The minimum direct gap of AlP (wurtzite) should reach 3.368 eV, within 0.003 eV. The thickness of a film with (10-10) faces needed for this is found from PBE0@PBE calculations in GPAW. The crystal structures were relaxed with PBE beforehand. Calculations are available only at the following settings: 6.7, 10.1, 13.5 and 16.8 Å.

A first run is made at 6.7 Å. It gives 3.602 eV.

Because the first setting lay at the limit of the range and the value came out too high, only one side is left to search. The run at 13.5 Å gives 3.369 eV. The value falls inside the tolerance around the target, 3.368 eV, and the search ends.